A wanted band gap sought among sheets that contain zirconium

A band gap of 0.98 eV, to within 0.08 eV, is the aim of a search among 15 sheets that contain zirconium. Candidates are calculated one at a time with PBE+D3(BJ) in VASP. The table below lists the mean nearest-neighbour distance of the candidates as known from earlier calculations.

```
candidate                    form  mean nearest-neighbour distance (Å)
ZrPtSn2Se8           single layer                               2.6097
ZrMo2S6                  2 layers                               2.4226
ZrHf3Se8                 2 layers                               2.6693
ZrSn3S8                  2 layers                               2.5705
ZrMoSe4                  2 layers                               2.5794
ZrHfVTe6                 2 layers                               2.7983
ZrSn2S6              single layer                               2.5682
ZrMo2O8              single layer                               1.7906
Zr2Sn2Se7S               2 layers                               2.6508
ZrTe2                    2 layers                               2.8915
ZrHfP2Cl2            single layer                               2.5623
ZrHf2S6                  2 layers                               2.5396
ZrHf2TiS8            single layer                               2.4954
ZrS2          parallel, S over Zr                               2.5598
Zr2Hf2Te3Se5         single layer                               2.7233
```

The choice is guided by earlier results for sheets that contain zirconium, in which those with a larger mean nearest-neighbour distance mostly have a smaller band gap.

As the first candidate, ZrHfVTe6 is calculated, and its band gap comes out as 0.00 eV. The value lies below the target. The next candidate, ZrHf2S6, has a smaller mean nearest-neighbour distance (2.5396 Å) and yields 1.07 eV. The last two results, joined by a straight line, suggest a mean nearest-neighbour distance of about 2.5614 Å. Among those left, ZrHfP2Cl2 (2.5623 Å) is closest, and it gives 2.01 eV. Against the rule of thumb, the result for ZrHfP2Cl2 lies further from the target, so other factors besides the mean nearest-neighbour distance must play a role. The search continues. Since the target has been exceeded, Zr2Hf2Te3Se5 is chosen for its larger mean nearest-neighbour distance of 2.7233 Å, and it gives 0.00 eV. A mean nearest-neighbour distance of about 2.6448 Å is estimated for the target by a straight line through the last two points. Zr2Sn2Se7S, with 2.6508 Å, comes nearest and yields 0.00 eV. As the value is too low, ZrSn2S6 is calculated next, its mean nearest-neighbour distance being smaller at 2.5682 Å. The result is 0.97 eV. With this result, the search is concluded. This crystal meets the target.